The question was which strain along [1-100] under uniaxial stress brings the density of HfAl (WC type) to 9.006 g/cm³, give or take 0.004 g/cm³. I answered it with PBEsol runs in VASP. We can only run it at -2, -1, 0, +1 and +2 %.

The first run, at 0 %, gave 8.988 g/cm³.

So far the value is too low. Since stretching a crystal usually lowers its density, the next setting should be -1 %. It gives 9.004 g/cm³. This lies within the tolerance of the target. The search took two runs.